We seek the pressure at which GaN5O14 (I-4) attains a lattice parameter c of 5.7302 Å to within 0.0020 Å, determining it through r2SCAN+D3(BJ) calculations in VASP. Because runs can be performed only at 0, 1.5, 3 and 4.5 GPa, the discussion that follows is confined to these settings.

At 4.5 GPa, the initial calculation yields 5.7007 Å.
The result so far was too low, and since pressure usually shortens the lattice parameters, the next run used 1.5 GPa, which gave 5.7314 Å.
As this result falls within the tolerance around the target of 5.7302 Å, the search stopped at this point.